In this example we search 17 crystals of space group Fm-3m for one with a bulk modulus of 104 GPa, within 8 GPa. Each candidate's bulk modulus is calculated in turn with MACE-MPA-0 in MACE. Earlier calculations give the volume per atom for every candidate, as shown here.

```
candidate  volume per atom (Å³)
Ba2TiNbO6                 13.80
BaCaSn2O6                 14.07
KSn2BiO6                  13.48
ZnFe6HgC2                 11.30
BaTi2SnO6                 12.70
Sr2ZrSnO6                 14.26
Li6CuCl8                  18.38
Ba2ZrNbO6                 14.86
Ba2FeBiO6                 14.79
NaSr2BrO6                 12.81
PaBa2NdO6                 18.45
TaNbCo6                   12.18
Li6NiCl8                  18.16
Ba2TlRuO6                 15.20
Ca2GaOsO6                 11.95
Sr2MgReS6                 22.41
K2NbRuO6                  12.79
```

For crystals of space group Fm-3m, earlier results suggest that the bulk modulus is mostly lower where the volume per atom is larger. This is our guide in choosing the next candidate. The first candidate is Li6CuCl8. Its bulk modulus comes out as 32 GPa. That is too low, so we pick a crystal with a smaller volume per atom: Ba2FeBiO6, whose volume per atom is 14.79 Å³. It gives 116 GPa. If we draw a straight line through the last two results, the target falls at a volume per atom of roughly 15.30 Å³. The closest remaining candidate is Ba2TlRuO6 (15.20 Å³), which gives 110 GPa. This is close enough, so this crystal is our answer after three runs.